This search looks among 12 crystals of space group R3m for a band gap of 2.41 eV within 0.10 eV. Each candidate is calculated in turn with HSEsol in VASP. These results rest on structures relaxed earlier with r2SCAN.

For all candidates the mean atomic mass is known in advance, as the table shows.

```
candidate    mean atomic mass (u)
YSc2In2N5                      48
In5SbAs4                      100
InCdSbS                        95
Zn5Se2S3                       58
Al2B3N5                        16
Tl3AsS3                       112
Al2B3As5                       46
Zn3Cd2Se2S3                    68
BiSb7                         133
Si7Sn3                         55
Ga2O3                          37
IrHS2                          64
```

For crystals of space group R3m, earlier results indicate that band gap mostly falls where mean atomic mass is higher. The search uses this to pick candidates.

A first calculation on Tl3AsS3 yields 1.59 eV. The value lies below the target. A candidate with a lower mean atomic mass is needed. In5SbAs4, at 100 u, gives 0.00 eV. Contrary to the rule of thumb, the value for In5SbAs4 lies further off, so mean atomic mass does not settle everything. The search goes on from here. Since the result is too low, Ga2O3 is chosen next for its lower mean atomic mass of 37 u, and it gives 3.69 eV. Next, Zn5Se2S3 is chosen, since its mean atomic mass of 58 u lies nearest to the 59 u given by a straight line through the last two results. It gives 2.50 eV. The search is complete after four runs, since this crystal meets the target.